**Finding the biaxial strain in its plane that gives Mg2Cd2I5Cl3 (single layer) the wanted minimum direct gap**

The goal is a minimum direct gap of 3.306 eV for Mg2Cd2I5Cl3 (single layer), within 0.010 eV. We change the biaxial strain in its plane and calculate the minimum direct gap with HSE06, using VASP 6.6.1. The structures used here come from an earlier relaxation with PBEsol, which is another method. Pick the setting from this list: 0, +1, +2 and +4 %. Other values cannot be run.

First we calculate at 0 %. This gives 3.249 eV. Our first run took an end setting. The value came out too low. So we can only move in one direction. We try +2 % and get 3.368 eV. From the last two runs, a straight line points to about +1.0 %. We use +1 %, the nearest available setting. The result is 3.311 eV. This is within the tolerance, so the search ends.